Task: find the pressure at which the maximum zone-centre phonon frequency without LO shift of TaB2 (P6/mmm) reaches 842.42 cm⁻¹, within 2.00 cm⁻¹. Calculations use PBEsol in VASP 6.6.1. No settings other than 0, 3, 6 and 9 GPa can be run.

Run 1 at 0 GPa: 818.77 cm⁻¹. Setting 3 GPa was chosen next. The first run, at the end of the available range, had given a value below the target, which leaves only settings on one side. The run with 3 GPa gives 830.29 cm⁻¹.

A straight line through the last two runs reaches the target at about 6.2 GPa. The nearest available setting, 6 GPa, gives 841.48 cm⁻¹. The search ends here, since the result is close enough to the target. Total: three runs.

The runs described above are listed below in the order in which they were carried out.

| pressure (GPa) | max. phonon at Γ, no LO shift (cm⁻¹) |
|---|---|
| 0 | 818.77 |
| 3 | 830.29 |
| 6 | 841.48 |